## Search for the strain along a shortest lattice vector under uniaxial stress that gives MgSnS2 (single layer) a target band gap

At which strain along a shortest lattice vector under uniaxial stress does MgSnS2 (single layer) have a band gap of 2.79 eV? A deviation of up to 0.01 eV is accepted. The search uses GLLB-SC calculations run in GPAW 26.7.0. The geometries come from a prior relaxation with r2SCAN. No runs can be made at settings other than 0, +1, +2 and +4 %.

At 0 %, the first run gives 2.99 eV. Run 1 used the outermost setting. The value was above the target. Settings past this end do not exist. The search therefore continues inward with +1 %. This run gives 2.97 eV. The last change helped but fell short. The next setting, +2 %, lies further in the same direction. It gives 2.93 eV. The direction was right. The step was too short. A run at +4 % follows and gives 2.79 eV. This value is within the tolerance around the target of 2.79 eV. The search is complete after four runs.